Which of 10 crystals that contain silicon has a minimum direct gap of 4.766 eV, within 0.200 eV? We answer this one candidate at a time. Each calculation uses mBJ in VASP. The structures used here come from a relaxation with PBEsol.

The mean atomic mass is known for all candidates. The table gives it.

| candidate | structure | mean atomic mass (u) |
|---|---|---|
| SiGe5 | P3m1 | 65 |
| Al2SiSnO6 | R3 | 30 |
| SiGe2SnO8 | C2 | 35 |
| Hf2SiGeO8 | P-4m2 | 49 |
| Os4Si3Ge | R3 | 115 |
| MgSiN2 | Pna2_1 | 20 |
| Si5Ge7 | Cm | 54 |
| Rb2SiF6 | Fm-3m | 35 |
| Mg2SiSnO6 | R3 | 29 |
| Mg2HfSiO6 | R3 | 35 |

The choice rests on earlier results for crystals that contain silicon. There, a higher mean atomic mass mostly comes with a smaller minimum direct gap.

1. Si5Ge7 is calculated first. Its minimum direct gap is 0.826 eV.
2. This is too low. So a crystal with a lower mean atomic mass comes next. That is Mg2SiSnO6, with a mean atomic mass of 29 u. It gives 5.440 eV.
3. The value is too high. We choose SiGe2SnO8, whose mean atomic mass is higher, at 35 u. It returns 5.131 eV.
4. This is too high. So a crystal with a higher mean atomic mass comes next. That is Hf2SiGeO8, with a mean atomic mass of 49 u. It gives 4.832 eV.

4.832 eV is close enough to 4.766 eV. So Hf2SiGeO8 is the answer, found after four runs.